### Finding the pressure at which ZnCd2S3 (Imm2) reaches a given lattice parameter c

The question is at which pressure the lattice parameter c of ZnCd2S3 (Imm2) reaches 5.65 Å, within 0.01 Å. I answered it with PBE calculations in VASP 6.6.1. Runs are possible only at 0, 1.5, 3 and 6 GPa.

The first run, at 0 GPa, gives 5.79 Å. The value so far is too high. Since pressure usually shortens the lattice parameters, the next run was 1.5 GPa, which gave 5.75 Å. The last two runs give a linear estimate of about 5.2 GPa. The next run is at 6 GPa, the nearest setting, and gives 5.65 Å. This lies within the tolerance of the target, which ends the search.